At what biaxial strain in the (001) plane does the volume per atom of V2Al5 (P4/mbm) equal 15.32 Å³ to within 0.02 Å³? This is determined by PBEsol calculations in VASP 6.6.1. Calculations are available only at the following settings: -0.5, 0, +0.5 and +1 %.

At 0 % the calculation yields 15.46 Å³.
It is known that stretching a crystal usually gives it more volume. With the present value too high, the next run uses -0.5 % and gives 15.33 Å³.
The tolerance is met, and no further runs are needed. The search took two runs.